Dependence of the strain normal to the plane of MgMoN2 (P6_3/mmc) on the biaxial strain in the (0001) plane

I looked for the biaxial strain in the (0001) plane at which the strain normal to the plane of MgMoN2 (P6_3/mmc) reaches -0.313 %, within 0.070 %, by calculating it with PBEsol in VASP 6.6.1. Only -2, -1, +1 and +2 % can be used as settings.

I started at -1 %, which gives 0.358 %.

The value so far is too high. Since a crystal that is stretched in a plane usually gets thinner across it, I moved to +2 %, which gave -0.664 %.

Drawing a straight line through the two most recent results puts the target at roughly +1.0 %. The nearest setting I can use is +1 %. It gives -0.340 %.

The value is within the tolerance, so the search was complete after three runs.